The search concerns HfGeO4 (Cmmm): which share of O replaced by N gives a lattice parameter c of 3.058 Å, within 0.002 Å? It is carried out with MACE-MPA-0+D3(BJ) in MACE. No settings other than 0, 6.25, 12.5 and 25 % are available for runs.

The first run is made at 12.5 %. Result: 3.086 Å. This is too high. With one run, the direction is not yet known, so a second run is made at 25 %, giving 3.095 Å. Wrong direction. The next run is made at 6.25 %, on the opposite side, and gives 3.074 Å. The last change moved toward the target without reaching it. At 0 %, further along, 3.059 Å is obtained. The target is reached within the tolerance, and the search is stopped.